The aim is to find the biaxial strain in the (001) plane at which the volume per atom of PbSe (rock salt) reaches 28.470 Å³, within 0.100 Å³. Calculations with r2SCAN in VASP are used to answer this. Calculations are available only at the settings -2, -1, 0, +1 and +2 %.

Starting at 0 %, the calculation produces 29.486 Å³. At this stage the value was too high. It is known that stretching a crystal usually gives it more volume. The search therefore turned to −1 %, and the result was 28.960 Å³. The last two results, joined by a straight line, point to about −1.9 %. Since the nearest available setting is −2 %, the next run is made there. It gives 28.439 Å³. That result is within the tolerance, and the search is complete after three runs.